At what thickness of a film with (10-10) faces does the mean nearest-neighbour distance of PdTe (NiAs type) reach 2.7228 Å, to within 0.0030 Å? This is answered with a series of PBEsol calculations in Quantum ESPRESSO 7.5. The workflow supports runs at the following settings only: 3.6, 7.2, 10.8 and 14.4 Å.

We start at 10.8 Å, which gives 2.7441 Å.

Since the value is too high and one run gives no sense of direction, 3.6 Å is tried next. The result is 2.6991 Å.

With the target bracketed by 3.6 Å and 10.8 Å, the search continues at 7.2 Å. The result is 2.7214 Å.

That is within the tolerance of the target value, and no further runs are needed.